# Search over biaxial strain in the (0001) plane for the band gap of Ga4Tl4Se5S3 (P3m1)

Target: a band gap of 0.52 eV for Ga4Tl4Se5S3 (P3m1), within 0.02 eV. Setting varied: biaxial strain in the (0001) plane. Method: r2SCAN+D3(BJ) in VASP 6.6.1. The structures used here come from an earlier relaxation with PBE+D3(BJ). Values are available at -2, -1, 0 and +1 %. Other settings have no entries.

We start at 0 %. This gives 0.36 eV. This is too low. One run does not show which way to go, so a second run is made at +1 %. It gives 0.18 eV.

A linear estimate places the target at about −0.9 %. So the next run is at −1 %, which gives 0.51 eV. This is within the tolerance. The search ends here.

The following table gives every run in order.

```
strain (%)  band gap (eV)
0                    0.36
1                    0.18
−1                   0.51
```